Question: at which biaxial strain in the (0001) plane does the mean nearest-neighbour distance of LaGaO3 (R-3c) reach 2.105 Å, within 0.002 Å? I answer it with PBEsol calculations in VASP. The settings available to me are 0, +1.2, +2.4 and +3.6 %, and no others.

At 0 % the first run gives 2.060 Å. The value so far is too low. Since stretching a crystal usually moves its atoms apart, I moved to +2.4 %, which gives 2.089 Å. Taking the last two points as a straight line puts the target at roughly +3.7 %, so I go to +3.6 %, the nearest setting. It gives 2.104 Å. The run at +3.6 % gives 2.104 Å, which meets the target. I stop here after three runs.